## Matching a wanted mean nearest-neighbour distance within crystals of space group Amm2

Which of 9 crystals of space group Amm2 has a mean nearest-neighbour distance of 2.202 Å, within 0.020 Å? I worked through them one at a time with PBE calculations in the unnamed code. For each candidate I already had the mean atomic mass, shown in this table.

```
candidate	mean atomic mass (u)
Ge4SnPb3	128.9
KLuTi2O6	40.6
RbLuTi2O6	45.2
NaLuTi2O6	39.0
Zr3TiS8	48.2
CsLaHf2O6	72.5
CsLuTi2O6	50.0
Zr2VCoH6	29.8
Fe3CoNiPt	80.0
```

I chose the next candidate using a trend from earlier results: for crystals of space group Amm2, a higher mean atomic mass mostly means a larger mean nearest-neighbour distance.

The first candidate is KLuTi2O6, and its mean nearest-neighbour distance comes out as 1.996 Å. That is too low. The next candidate has a higher mean atomic mass. It is CsLuTi2O6, at 50.0 u, and it gives 1.989 Å. That result for CsLuTi2O6 goes against the trend, so the mean atomic mass alone doesn't decide it. I continued from this point. To bring the value up, CsLaHf2O6 is chosen for its higher mean atomic mass (72.5 u). Result: 2.214 Å. So this crystal is the answer, after three runs.